At which biaxial strain in the (0001) plane does the strain normal to the plane of Hf6NiSb2 (P-62m) reach -0.56 %, within 0.10 %? To answer this, we ran PET-OMat-S calculations in UPET 0.3.1. We only have calculations at -1, -0.5, +0.5 and +1 %, so those are the settings to choose from.

The first run, at -0.5 %, gives 0.57 %. So far the result is too high. We know that a crystal that is stretched in a plane usually gets thinner across it, so the search moves to +1 %. That run gives -1.01 %. Going by a straight line through the last two runs, the target should be at about +0.57 %. Running at the nearest setting, +0.5 %, gives -0.56 %. It is within the tolerance, so the search is done after three runs.

For reference, this is the full set of runs, in the order in which we made them.

```
strain (%)  normal strain (%)
-0.5                     0.57
1                       -1.01
0.5                     -0.56
```